**A search of crystals of space group P3m1 for a given volume per atom**

Which of the 12 crystals of space group P3m1 has a volume per atom of 25.552 Å³? A result within 0.500 Å³ is accepted, and the volume per atom is obtained for each candidate separately from optB88-vdW calculations in CP2K 2026.2.

The search is guided by the mean atomic mass, which is known for each candidate and given in the table below.

```
candidate  mean atomic mass (u)
WTeSe                     130.1
Au2BrCl                   127.3
Sc2AlInN4                  36.0
AlAsN2                     32.5
MoSi3C4                    28.5
GaIn5As5N                  86.0
MoSnTeSe3                  96.5
MoSeS                      69.0
HfSnSe2S2                  86.5
NbWSe3S                    91.0
Zr2SeS3                    59.6
Si3Pb2C5                   55.9
```

Earlier results for crystals of space group P3m1 show that those with a higher mean atomic mass mostly have a larger volume per atom. This is used to guide the choice of the next candidate. The first candidate chosen is HfSnSe2S2. Its volume per atom is calculated as 24.865 Å³. A value below the target calls for a crystal with a higher mean atomic mass. The choice falls on NbWSe3S (91.0 u), which yields 21.433 Å³. Against expectation, NbWSe3S has taken the search further from the target. Thus the mean atomic mass alone does not decide the outcome, and further candidates must be tried. Since the result falls short of the target, the next candidate should have a higher mean atomic mass. Au2BrCl is chosen (127.3 u), and 25.688 Å³ is obtained. The value of 25.688 Å³ for Au2BrCl is close enough to the target, so no further candidates are calculated.